There are 14 crystals that contain nitrogen to choose from. We want a minimum direct gap of 2.1 eV, with a tolerance of 0.1 eV. ABINIT computes one candidate at a time with LDA. Earlier calculations give the volume per atom of each candidate. The table lists these values.

| candidate | structure | volume per atom (Å³) |
|---|---|---|
| Al3P2N | I-4m2 | 16.00 |
| Mg3AsN | Pm-3m | 14.40 |
| InAlN2 | R3m | 12.52 |
| Mg3SbN | Pm-3m | 15.81 |
| AlBN2 | P-4m2 | 7.85 |
| ScAl2In3N6 | P31m | 13.09 |
| GaAlN2 | P3m1 | 10.61 |
| ScAlIn2N4 | R-3m | 10.86 |
| InAlN2 | P-4m2 | 12.40 |
| BN | rock salt | 5.19 |
| ScGaIn2N4 | R-3m | 11.12 |
| ScAl2Ga3N6 | P31m | 11.14 |
| YScIn2N4 | R-3m | 12.28 |
| Al2GaN3 | I-4m2 | 10.45 |

We limit the rule to crystals that contain nitrogen. For these, earlier results show that a larger volume per atom mostly means a smaller minimum direct gap. The next candidate is chosen accordingly.

The first calculation is for BN. It yields 5.9 eV. Too high. The next candidate needs a larger volume per atom. We take ScAl2In3N6, at 13.09 Å³. The result is 1.5 eV. Draw a straight line through the last two points. It meets the target near a volume per atom of 12.01 Å³. YScIn2N4 is closest, at 12.28 Å³, and yields 2.2 eV. This crystal is the one we were looking for. The search ends.